For InSn (C2/m), we want the thickness of a film with (010) faces that gives a work function of 4.136 eV within 0.005 eV. Calculations with PBEsol in GPAW 26.7.0 settle this. Only the settings 5.1, 6.8, 8.5 and 10.2 Å are available for runs.

Our first run is at 6.8 Å. It yields 4.040 eV. The result lies too low. A single run shows no direction, so we add one at 10.2 Å, giving 4.027 eV.

That moved away from the target. We go to the other side instead, to 5.1 Å, and get 4.135 eV. That is within the tolerance, which ends the search after three runs.